The biaxial strain in the (100) plane at which the in-plane stress of Fe2CoPd5 (P4/mmm) reaches 1.923 GPa, within 0.400 GPa, is sought by calculations with PET-OMat-S in UPET 0.3.1. No settings other than -1.5, -0.75, +0.75 and +1.5 % were considered in the runs.

The search is started at -0.75 %, which gives -2.286 GPa.
The result is too low, and more stretching needs more tensile stress. The next setting is therefore +0.75 %, for which 2.192 GPa is obtained.
This result lies within the tolerance, so no further runs are made.
For exactly 1.923 GPa, interpolation between the runs suggests a setting of about +0.660 %.